# Finding the share of Ge replaced by C that gives SiGe (Pm) the wanted volume per atom

I want to find the share of Ge replaced by C at which SiGe (Pm) has a volume per atom of 19.9 Å³, to within 0.5 Å³. The runs use PET-MAD-S 1.6 in UPET. Runs are possible only at the following settings: 0, 12.5, 50, 87.5 and 100 %.

Starting at 50 %, the calculation gives 15.2 Å³. The value is too low, but one point does not show the direction. I try 100 % next, which gives 10.8 Å³. Wrong direction. The run at 12.5 %, on the other side, gives 19.9 Å³. This lies within the tolerance of the target, so the search ends here.